The strain along [1-100] under uniaxial stress needed for a given minimum direct gap of GaS (R-3m)

The aim is to find the strain along [1-100] under uniaxial stress that brings the minimum direct gap of GaS (R-3m) to 2.50 eV, to within 0.01 eV. Each run is a calculation with HSE06@PBE in GPAW 26.7.0. The crystal structures had been relaxed with PBE+D3(BJ) before these calculations. Calculations are available only at -3, -2, -1 and 0 %.

Starting at 0 %, the result is 2.24 eV.

At the first setting, which lies at the edge of the range, the value was too low. The search continues on the only side left, with -2 %, and the result is 2.43 eV.

By a linear estimate from the last two runs, the target lies at about -2.7 %. The closest setting that can be used is -3 %, and it gives 2.50 eV.

The run at -3 % gives 2.50 eV, which meets the target of 2.50 eV. This ends the search after three runs.